This section describes a search among 13 crystals of space group R-3m for a maximum zone-centre phonon frequency without LO shift of 553.45 cm⁻¹, within a tolerance of 20.00 cm⁻¹. Each candidate was calculated in turn with MACE-MPA-0 as implemented in MACE.

For each candidate, the mean nearest-neighbour distance is already known from earlier calculations, as listed below.

```
candidate   mean nearest-neighbour distance (Å)
Mg5Hg2O7                                  2.175
TaVGe2                                    2.524
Sn3PbS4                                   2.936
Mn3Ga2Co3                                 2.478
VNiSi4                                    2.365
Cd7Se5S2                                  2.827
AgMo                                      2.773
AuSbTe2                                   3.004
AgAsS2                                    2.650
CdGeN2                                    1.890
NiCu5O8                                   1.946
CoNi2RuSi8                                2.350
Ti2Nb3N5                                  2.156
```

In earlier results for crystals of space group R-3m, the mean nearest-neighbour distance and the maximum zone-centre phonon frequency without LO shift mostly move in opposite directions, so that a larger mean nearest-neighbour distance goes with a lower maximum zone-centre phonon frequency without LO shift. We use this to pick candidates. The search begins with Cd7Se5S2. Its maximum zone-centre phonon frequency without LO shift is 219.69 cm⁻¹. The result falls short of the target, which points to a crystal with a smaller mean nearest-neighbour distance. For Mg5Hg2O7, with 2.175 Å, the value is 550.82 cm⁻¹. The search is complete: this is the crystal being looked for.